It was to be determined which of 16 crystals of space group Cmmm has a density of states near the Fermi level of 1.40 states/eV per atom within 0.05 states/eV per atom. Candidates were calculated one after the other using CP2K at the PBE level.

The table below gives the mean nearest-neighbour distance of each candidate, as obtained in earlier calculations.

| candidate | mean nearest-neighbour distance (Å) |
|---|---|
| MgW | 2.726 |
| TiTaSi2 | 2.576 |
| BiVO4 | 1.963 |
| V2GeO | 2.140 |
| TiSnS4 | 2.454 |
| Al4CuPt | 2.548 |
| TaNb | 2.874 |
| HfTaO4 | 2.049 |
| TaV | 2.707 |
| NbWO4 | 1.997 |
| NbW5 | 2.744 |
| Zr4CN3 | 2.312 |
| WSiO4 | 1.827 |
| V3Mn | 2.470 |
| Ti2AlGa | 2.808 |
| HfNbO4 | 2.065 |

In earlier results for crystals of space group Cmmm, candidates with a larger mean nearest-neighbour distance mostly showed a higher density of states near the Fermi level as well. The search is directed accordingly.

For V3Mn, calculated first, the result was 0.98 states/eV per atom. The value falls short of the target. Accordingly, Ti2AlGa, whose mean nearest-neighbour distance is larger at 2.808 Å, was calculated next and yielded 0.82 states/eV per atom. Contrary to the rule of thumb, the result for Ti2AlGa departed from the target. The mean nearest-neighbour distance alone is thus insufficient as a guide, and the search was continued. A result below the target was obtained, so TaNb was selected, having a larger mean nearest-neighbour distance of 2.874 Å. The calculation gave 1.42 states/eV per atom. The target of 1.40 states/eV per atom is thus met within the tolerance, and the search is concluded after three runs.